### Looking among films that contain zinc for one with a given density of states near the Fermi level

Here the task is to pick, out of 12 films that contain zinc, one whose density of states near the Fermi level is 1.21 states/eV per atom, within 0.10 states/eV per atom. Each candidate is run separately with LDA in VASP.

Here is the mean nearest-neighbour distance for each candidate, taken from earlier calculations:

\begin{tabular}{lrrr}
\hline
candidate & crystal structure & film & mean nearest-neighbour distance (Å) \\
\hline
TmZn(110) & CsCl type & 4.9 Å & 2.8569 \\
ZnPd(11-20) & R-3m & 8.5 Å & 2.5283 \\
ZnAl4Pt(100) & – & 9 Å, Al at the surface & 2.5037 \\
MnZn2Ni(110) & P4/mmm & 7.4 Å & 2.4320 \\
ZnCu(11-20) & R-3m & 3.9 Å & 2.4671 \\
Zn3Al8Tl4Pt3(100) & – & 9 Å, Tl at the surface & 2.5544 \\
ZnGaNiBi(11-20) & P3m1 & 8.1 Å & 2.4222 \\
Zn3Al8Ga4Pt3(100) & – & 9 Å, Ga at the surface & 2.5072 \\
Zr4ZnPt(100) & C2/m & 10.7 Å & 2.7584 \\
Zn3Al8In4Pt3(100) & – & 9 Å, In at the surface & 2.5546 \\
ZnCu3(11-20) & R-3m & 6.4 Å & 2.4298 \\
LaDyZnCd(110) & F-43m & 5.2 Å & 2.9549 \\
\hline
\end{tabular}

To pick the next candidate, it helps that earlier results for films that contain zinc show the density of states near the Fermi level mostly rising with the mean nearest-neighbour distance: a larger mean nearest-neighbour distance tends to mean a higher density of states near the Fermi level.

A first run on Zn3Al8Tl4Pt3(100) yields 0.46 states/eV per atom.

With the last result too low, Zn3Al8In4Pt3(100) follows (mean nearest-neighbour distance 2.5546 Å, which is larger), and it gives 0.48 states/eV per atom.

That is too low, so a crystal with a larger mean nearest-neighbour distance comes next: Zr4ZnPt(100), whose mean nearest-neighbour distance is 2.7584 Å. It gives 1.15 states/eV per atom.

Close enough: this is the crystal that was wanted.